We seek, among 11 crystals of space group Cm that contain sulfur, one with a band gap of 0.7 eV (tolerance 0.1 eV). Candidates are calculated one by one with HSE06@PBE in GPAW 26.7.0. Before these calculations, the structures were relaxed with PBE. Each candidate's mean atomic mass is already available and is listed here.

| candidate | mean atomic mass (u) |
|---|---|
| AlGa3S6 | 42.85 |
| Cd5Te2Se2S | 100.73 |
| Zn6TeS5 | 56.68 |
| Zn6Se5S | 68.27 |
| GeSnTeS | 87.75 |
| Cd12Te2Se9S | 97.79 |
| MgCdSeS | 61.94 |
| ZnCd3S4 | 66.36 |
| MgZn3S4 | 43.59 |
| RbAgAu6S4 | 125.28 |
| Ga4TeSe2S | 74.56 |

For crystals of space group Cm that contain sulfur, earlier results show the band gap is mostly smaller where the mean atomic mass is higher. That points the way.

Starting with AlGa3S6, the calculated band gap is 2.0 eV.

Too high. We therefore take GeSnTeS, whose mean atomic mass is higher (87.75 u), and obtain 0.7 eV.

We have found the crystal matching 0.7 eV, after two runs.